Finding the biaxial strain in the (0001) plane that gives TiZnO3 (R-3) a chosen band gap

At what biaxial strain in the (0001) plane does the band gap of TiZnO3 (R-3) reach 5.44 eV, within 0.01 eV? Calculations with HISS in the unnamed plane-wave code answer this. Before these calculations, each structure was relaxed with r2SCAN. The available settings are -1.2, 0, +1.2 and +2.4 %. No others can be computed.

A first calculation at 0 % gives 5.53 eV. This is too high. With a single run the direction is unknown, so we test +2.4 % and get 5.44 eV. This meets the target, 5.44 eV, within the tolerance. The search took two runs.